Search over biaxial strain in its plane for a target mean nearest-neighbour distance in BiSbTe3 (single layer)

The task for BiSbTe3 (single layer) is to find the biaxial strain in its plane that brings its mean nearest-neighbour distance to 3.0474 Å, within 0.0010 Å, using PBEsol+D3 calculations in GPAW. Runs can be done at 0, +0.8, +1.6 and +2.4 % only.

First run at +1.6 %: 3.0395 Å. Current result is too low, and stretching a crystal usually moves its atoms apart. That points to +2.4 %, which comes out at 3.0473 Å. This meets the tolerance. Search finished.